Below, 12 crystals that contain phosphorus are examined one at a time until one has a maximum zone-centre phonon frequency without LO shift within 30.0 cm⁻¹ of 687.6 cm⁻¹. Each maximum zone-centre phonon frequency without LO shift is calculated with PET-OMat-S in UPET.

The volume per atom of each candidate is known from earlier calculations and is listed below.

| candidate | structure | volume per atom (Å³) |
|---|---|---|
| B4PN3 | Amm2 | 7.38 |
| TmP | rock salt | 21.81 |
| GaIn2Sb2P | P3m1 | 30.94 |
| VMoP2 | P3m1 | 13.91 |
| Ga2In3P5 | R3m | 24.20 |
| AlB4P4N | R3m | 11.71 |
| GaIn5P6 | P3m1 | 25.52 |
| CdGe2SnP4 | I-4 | 24.21 |
| Ca2PBr | R-3m | 27.54 |
| In6AsP5 | P3m1 | 26.96 |
| Al4PN3 | Pm | 12.72 |
| In2SbP | C222 | 24.73 |

Among crystals that contain phosphorus, a larger volume per atom has mostly gone with a lower maximum zone-centre phonon frequency without LO shift in earlier results. We use this to pick the next candidate.

We start with CdGe2SnP4. Its maximum zone-centre phonon frequency without LO shift is 321.6 cm⁻¹. Too low. Moving to a smaller volume per atom, the search takes VMoP2, at 13.91 Å³, which returns 450.1 cm⁻¹. Since the value falls short of the target, AlB4P4N was taken next because of its smaller volume per atom of 11.71 Å³. The result is 875.9 cm⁻¹. From a linear estimate based on the last two results, the target should lie at a volume per atom of roughly 12.68 Å³. We take Al4PN3, whose volume per atom of 12.72 Å³ is nearest, and get 704.3 cm⁻¹. The search therefore ends with this crystal.